## Screening crystals that contain nitrogen for a target band gap

We sought which of 12 crystals that contain nitrogen has a band gap of 1.860 eV, within 0.080 eV, calculating the band gap one candidate at a time with LDA in CP2K.

For each candidate, the table below gives the volume per atom obtained in earlier calculations.

```json
[
  {"candidate": "ZnGeN2", "structure": "P2_1/c", "volume per atom (Å³)": 11.5},
  {"candidate": "CuTe2C2N2", "structure": "C2/m", "volume per atom (Å³)": 19.5},
  {"candidate": "As3N5", "structure": "Imm2", "volume per atom (Å³)": 11.0},
  {"candidate": "Sn3N4", "structure": "Fd-3m", "volume per atom (Å³)": 12.8},
  {"candidate": "Y2GaBN4", "structure": "Pm", "volume per atom (Å³)": 11.4},
  {"candidate": "MgSiN2", "structure": "P3m1", "volume per atom (Å³)": 10.7},
  {"candidate": "ScAlInN3", "structure": "Cc", "volume per atom (Å³)": 12.8},
  {"candidate": "AlGaPN", "structure": "R3m", "volume per atom (Å³)": 15.1},
  {"candidate": "InB3AsN3", "structure": "Pmm2", "volume per atom (Å³)": 18.1},
  {"candidate": "Ti4Al2CN", "structure": "P-3m1", "volume per atom (Å³)": 12.9},
  {"candidate": "MgSnN2", "structure": "Pna2_1", "volume per atom (Å³)": 13.6},
  {"candidate": "ZrTi2N", "structure": "Cmmm", "volume per atom (Å³)": 14.3}
]
```

In earlier results for crystals that contain nitrogen, crystals with a larger volume per atom mostly had a smaller band gap, which guides the selection here. The first candidate is AlGaPN, with a calculated band gap of 0.000 eV. Since the result falls short of the target, we moved to a smaller volume per atom and calculated MgSiN2 (10.7 Å³), obtaining 1.807 eV. After two runs, MgSiN2 yields 1.807 eV, which satisfies the target.